This search determined the pressure at which the lattice parameter c of TiSiSn2O8 (P3m1) equalled 9.656 Å within 0.005 Å, using PET-MAD-S 1.6+D3(BJ) in UPET. The available settings were limited to 0, 1, 2, 3 and 4 GPa, and no runs were made at other values.

A first calculation at 0 GPa yielded 9.728 Å. The value so far was too high. Since pressure usually shortens the lattice parameters, the next run used 2 GPa, which gave 9.678 Å. From the last two runs, a linear estimate placed the target at roughly 2.9 GPa. The nearest setting available was 3 GPa, which gave 9.655 Å. With this value inside the tolerance, the search was complete after three runs.